## Log: minimum direct gap of SnSeS (P3m1) as a function of biaxial strain in the (0001) plane

Target for SnSeS (P3m1): a minimum direct gap of 0.74 eV, within 0.04 eV. I change the biaxial strain in the (0001) plane and calculate each setting with PBE+D3(BJ) in Quantum ESPRESSO 7.5. The settings open to me are 0, +1, +2 and +3 %, and nothing else.

At 0 % the result is 1.20 eV. My starting point was already at the end of the range, and the result there was too high. That leaves only one direction to go, so the next run was +1 %, which gave 0.95 eV.

By a straight line through the last two results, the target lies at about +1.8 %. I ran the nearest setting, +2 %, and got 0.72 eV. Good enough: the result is within tolerance, and I made three runs in total.